Among 13 crystals that contain yttrium, the task is to identify a crystal whose density of states near the Fermi level equals 0.719 states/eV per atom within 0.020 states/eV per atom. Each candidate in turn is calculated with r2SCAN in the unnamed plane-wave code. For each candidate, the volume per atom is already known from earlier calculations. These values are listed below.

| candidate | structure | volume per atom (Å³) |
|---|---|---|
| YH2 | fluorite | 11.7 |
| Y3ZnN | Pm-3m | 21.6 |
| CaYFe2O5 | P4/mmm | 11.9 |
| LaY2TiO6 | P3m1 | 13.3 |
| YPt2Ge2 | P4/nmm | 18.4 |
| Y3GaO | Pm-3m | 20.6 |
| Y2AlSi2 | Immm | 20.4 |
| Y6MgAg | P-6m2 | 29.0 |
| SrYFe2O5 | P4/mmm | 12.2 |
| YPt2SnP | P4/nmm | 19.5 |
| Y3Zn2Cu | P4/mmm | 22.0 |
| YInPt2P | P4/nmm | 19.5 |
| YRh2Si2 | I4/mmm | 16.3 |

Earlier results for crystals that contain yttrium indicate that a larger volume per atom mostly goes together with a higher density of states near the Fermi level. The choice of candidates was based on this.

1. The first candidate is LaY2TiO6, and its density of states near the Fermi level comes out as 0.226 states/eV per atom.
2. Since the result lies below the target, the next candidate should have a larger volume per atom. This is Y3Zn2Cu, with 22.0 Å³, and its calculation gives 0.758 states/eV per atom.
3. By a linear estimate from the last two runs, the target lies at a volume per atom of about 21.4 Å³. The calculation for the nearest remaining candidate, Y3ZnN with 21.6 Å³, gives 0.713 states/eV per atom.

This crystal is therefore the one that was sought, found after three runs.